**Selecting among films that contain barium by ionisation energy**

Which of 9 films that contain barium has an ionisation energy of 2.814 eV, within 0.100 eV? The ionisation energy is determined for one candidate at a time with the unnamed code using r2SCAN.

Earlier calculations provide the band gap for every candidate, as summarised below.

```
candidate          crystal structure                     film  band gap (eV)
BaO(001)                   rock salt                    5.5 Å          2.240
Ba6Sr5Ca4S15(100)                  –  11 Å, Ca at the surface          1.997
Ba3P4(010)                      Fdd2                    9.2 Å          0.807
Ba2Sn3O8(110)                   C2/m                   17.1 Å          2.551
Ba2CuP2O8(001)                  C2/m                   13.2 Å          1.398
BaAlGeF(101)                  P4/nmm                    3.9 Å          1.032
BaSe2(010)                      C2/c                   12.0 Å          0.951
Ba3ZnN2O(110)                 P4/mmm                   11.5 Å          0.688
Ba2MgAs2(100)                 Cmc2_1                    4.5 Å          1.325
```

Since earlier results for films that contain barium show that those with a larger band gap mostly have a higher ionisation energy, the band gap of each candidate offered a guide to where its ionisation energy would lie. Calculated first, Ba6Sr5Ca4S15(100) has an ionisation energy of 4.475 eV. As the result exceeds the target, the search turns to a crystal with a smaller band gap, namely BaAlGeF(101) (1.032 eV), and obtains 3.397 eV. Because the last value is too high, Ba3ZnN2O(110) is chosen next for its smaller band gap of 0.688 eV, yielding 2.353 eV. The linear estimate points to a band gap of about 0.840 eV, and among the crystals still available Ba3P4(010), at 0.807 eV, lies closest. It gives 2.784 eV. This crystal is therefore the one that was sought, and the search ended there.